We want to find the pressure at which Mo (bcc) has a product of resistivity and mean free path of 5.567 ×10⁻¹⁶ Ω m², to within 0.020 ×10⁻¹⁶ Ω m². The calculations are done with AM05 in VASP 6.6.1. Keep in mind that calculations are possible at 0, 5, 10 and 15 GPa and at no other settings.

At 0 GPa, the first calculation gives 5.875 ×10⁻¹⁶ Ω m². Because the opening run was made at an extreme setting and already gave a value that is too high, the search can only move in one direction. We continue with 5 GPa, which yields 5.707 ×10⁻¹⁶ Ω m². From a linear estimate through the two most recent runs, the target should lie at about 9.2 GPa. The next run is at 10 GPa, the nearest available setting, and gives 5.570 ×10⁻¹⁶ Ω m². This lies within the tolerance around the target of 5.567 ×10⁻¹⁶ Ω m², so the search ends after three runs.